## Strain along [111] under uniaxial stress as a control on the band gap of GaN (rock salt)

For GaN (rock salt), the goal is a band gap of 0.998 eV within 0.010 eV, and the strain along [111] under uniaxial stress that gives it is sought through r2SCAN calculations in VASP. Runs are possible at -0.8, 0, +0.8 and +1.6 % only, so the answer has to be one of these settings.

Starting at +1.6 %, the calculation gives 0.970 eV. A value below the target came from the very first run, which used an extreme setting. Only the settings on the opposite side are left, and 0 % is tried next, giving 1.114 eV.

The target lies between the results at 0 % and +1.6 %, so the next run is at +0.8 %, between them. It gives 1.042 eV. None of the settings meets the tolerance. The results for +0.8 % and +1.6 %, which are neighbours, lie on either side of 0.998 eV. Closest is +1.6 % with 0.970 eV, and linear interpolation between the two places the target near +1.29 %.